We ask at which biaxial strain in the (001) plane the volume per atom of ZnSe (zinc blende) reaches 22.00 Å³, within 0.02 Å³, and answer with PBEsol calculations in Quantum ESPRESSO. Runs are available at -2.4, -1.6, -0.8 and 0 % and at no other setting.

A first calculation at 0 % gives 22.31 Å³.

The value so far is too high. Since stretching a crystal usually gives it more volume, the search moves to -1.6 %, which gives 22.01 Å³.

The result lies within the tolerance, which ends the search after two runs.